The question is which of 9 crystals of space group P-6m2 has a volume per atom of 21.4 Å³, within 0.5 Å³. The volume per atom is calculated with PBE+D3(BJ) in VASP, for one candidate at a time. The table below lists the mean atomic mass of each candidate. These values are already known.

| candidate | mean atomic mass (u) |
|---|---|
| TaWSe4 | 113.45 |
| InS | 73.44 |
| AlGa3B4P4N4 | 28.71 |
| BeSiN2 | 16.28 |
| TaFeS4 | 60.84 |
| TaMo2SnSe8 | 93.61 |
| GaTlTe2 | 132.33 |
| YNbAs2Cl2 | 67.09 |
| ZrTiSe4 | 75.83 |

Among crystals of space group P-6m2, the mean atomic mass and the volume per atom mostly rise together. So a higher mean atomic mass points to a larger volume per atom. This guides the next choice.

First, TaFeS4 is calculated. The result is 17.3 Å³. This is too low. So the next candidate should have a higher mean atomic mass. It is ZrTiSe4, with a mean atomic mass of 75.83 u. It gives 22.8 Å³. A straight line through the last two results puts the target at a mean atomic mass of about 72.01 u. Of the candidates left, InS comes nearest, at 73.44 u. It gives 26.2 Å³. Against the rule of thumb, InS moved the result away from the target. So the mean atomic mass is only a rough guide. The search goes on. To come down, the next choice is YNbAs2Cl2, whose mean atomic mass of 67.09 u is lower. It gives 21.1 Å³. The value is close enough to 21.4 Å³. This crystal is therefore the answer.